We sought the strain along [0001] under uniaxial stress at which the band gap of ZnHgSeS (R3m) reaches 1.17 eV, within 0.01 eV, using HSE06@PBE calculations in GPAW 26.7.0. For the geometries, we relied on an earlier relaxation with PBEsol. Only the settings -1, 0, +1 and +2 % are accessible in the present set of runs.

A first calculation at 0 % results in 1.21 eV.
To establish a direction after this too-high value, we calculated at +1 %, obtaining 1.18 eV.
The result agrees with the target of 1.17 eV within the tolerance, so the search stopped here.